Determination of the share of Ge replaced by Sn at which SiGe3O8 (C2/m) attains a target shear modulus

The share of Ge replaced by Sn at which the shear modulus of SiGe3O8 (C2/m) reaches 147 GPa, within 2 GPa, was sought by calculations at the PBEsol level with the unnamed plane-wave code. The accessible settings are restricted to 0, 33.3, 66.7 and 100 %, and no runs are possible at any other value.

At 66.7 %, a value of 118 GPa was obtained in the first run.

With the value below the target and only one run available, a second point was required. At 0 %, 148 GPa was obtained.

The tolerance is met, and the search is concluded with two runs in total.